Search among crystals that contain yttrium for a specified formation energy

For 9 crystals that contain yttrium, the task is to find one whose formation energy equals -1.400 eV/atom within 0.080 eV/atom, by calculating the formation energy of single candidates in MACE 0.3.16 with MACE-MPA-0. The following values of mean nearest-neighbour distance were taken from earlier calculations on the candidates.

```
candidate  structure  mean nearest-neighbour distance (Å)
YTlSeS           R3m                               2.9104
Y2O3         P-42_1c                               2.1894
YAl2InO6       P-3m1                               1.9512
Y2InN3         P-3m1                               2.4149
YSc3In2N6       C2/m                               2.2891
Y10Si3Ge3      P-62m                               2.9489
LuYTi2O6      P4/mmm                               2.0918
YHO2            Pnma                               1.5053
Y5In3O12          P1                               2.2054
```

Among crystals that contain yttrium, a larger mean nearest-neighbour distance has mostly been found together with a higher formation energy in earlier results, and the search is guided accordingly.

Starting with YHO2, a value of -2.784 eV/atom was obtained. To bring the value up, the next pick had a larger mean nearest-neighbour distance. It was LuYTi2O6, whose mean nearest-neighbour distance was 2.0918 Å, and the result was -3.064 eV/atom. The result for LuYTi2O6 moved away from the target, contrary to the rule of thumb, so the mean nearest-neighbour distance is evidently not the only factor. The search continues. Being below the target, the result points to a larger mean nearest-neighbour distance. For YTlSeS (mean nearest-neighbour distance 2.9104 Å), the calculation gave -1.452 eV/atom. The target of -1.400 eV/atom is thereby met within the tolerance, and this crystal is identified as the one sought.